### Films that contain silicon screened for work function

Which of 15 films that contain silicon has a work function of 4.936 eV, within 0.030 eV? The work function is calculated with r2SCAN in VASP, one candidate at a time.

Earlier calculations give the mean nearest-neighbour distance for each candidate. The values are listed below.

\begin{tabular}{lrrr}
\hline
candidate & crystal structure & film & mean nearest-neighbour distance (Å) \\
\hline
W2MoSi6(001) & C222 & 13.2 Å & 2.499 \\
NiRuSiGe(010) & Pmn2\_1 & 16.5 Å & 2.357 \\
PtIrSi2(100) & Pmn2\_1 & 7.1 Å & 2.337 \\
PtRuSiGe(001) & P2\_1 & 4.9 Å & 2.381 \\
PdPtSiGe(100) & Pmn2\_1 & 5.4 Å & 2.408 \\
Co2NiSi6(100) & I4/mmm & 7.5 Å & 2.293 \\
BaAlSi(11-20) & P-6m2 & 6.4 Å & 2.763 \\
NbWSi2Ge2(100) & C2/m & 4.1 Å & 2.527 \\
Ni2PtSi4(11-20) & R-3m & 9.2 Å & 2.284 \\
Mg2Si(311) & antifluorite & 5.7 Å & 2.522 \\
VWSi4(110) & C2/m & 8.8 Å & 2.509 \\
HfNi2Si2(100) & I4/mmm & 3.7 Å & 2.308 \\
TaSiAs(100) & P4/nmm & 7.0 Å & 2.560 \\
CoNiSi2(001) & P2\_1 & 13.3 Å & 2.296 \\
NiIrSiGe(110) & Pmm2 & 6.8 Å & 2.374 \\
\hline
\end{tabular}

Earlier work on films that contain silicon links mean nearest-neighbour distance to work function. A larger mean nearest-neighbour distance mostly comes with a smaller work function. The choice of candidates follows this.

NiRuSiGe(010) is calculated first and gives 4.534 eV.

Below target. We move to a smaller mean nearest-neighbour distance and calculate Ni2PtSi4(11-20), at 2.284 Å. This gives 4.948 eV.

Its result meets the target of 4.936 eV. This crystal is the answer.